We are looking among 10 crystals of two elements for one with a minimum direct gap of 3.34 eV, give or take 0.10 eV. Candidates are calculated one by one with LDA in GPAW with local orbitals. The geometries were taken as relaxed with PBE+D3(BJ), a different method from the one used for these results. Here is the known mean atomic mass for every candidate.

```
candidate   structure  mean atomic mass (u)
As2S3             P-1                    49
ZrI4             P2/c                   120
CdCl2           P-4m2                    61
As2Se3           C2/m                    77
SF4        P2_12_12_1                    22
Bi2Te3           R-3m                   160
TeF4       P2_12_12_1                    41
SeF4       P2_12_12_1                    31
MoS2         P6_3/mmc                    53
GaS          P6_3/mmc                    51
```

Earlier results for crystals of two elements show that a higher mean atomic mass mostly goes with a smaller minimum direct gap. We use that to guide the choice.

Starting with As2Se3, we get a minimum direct gap of 0.59 eV. Too low. Next is SF4, whose mean atomic mass is lower at 22 u, and it gives 4.51 eV. A linear estimate from the last two points lands at about 38 u for mean atomic mass. The closest remaining candidate is TeF4 (41 u), which gives 3.74 eV. Linear estimate from the last two results: a mean atomic mass of about 51 u. Among the candidates left, GaS is closest (51 u) and gives 1.41 eV. The straight line through the two most recent results hits the target at about 43 u in mean atomic mass. Nearest remaining is As2S3, at 49 u, giving 1.67 eV. No hit this time. With a target of 3.34 eV and the rule we searched by, the mean atomic mass we need lies between 41 u and 49 u, and none of the untried candidates falls inside it. This is after five runs. The closest value on record is TeF4's, 3.74 eV.